Finding the biaxial strain in the (100) plane that gives Ba2ZrTiO6 (P4/mmm) a chosen density

The target is a density of 6.137 g/cm³ for Ba2ZrTiO6 (P4/mmm). A deviation of up to 0.010 g/cm³ is acceptable. We change the biaxial strain in the (100) plane and calculate with PBEsol in Quantum ESPRESSO. Only the following settings can be chosen for a run: -1, 0, +1 and +2 %.

Our starting point is 0 %. There the calculation gives 6.222 g/cm³. The current value is too high. Here the physics helps, since stretching a crystal usually lowers its density. The next setting is therefore +2 %. It gives 6.055 g/cm³. Draw a straight line through the last two runs. It reaches the target at about +1.0 %. The nearest available setting is +1 %, which gives 6.138 g/cm³. That is what we wanted. The target of 6.137 g/cm³ is reached within the tolerance, and the search ends after three runs.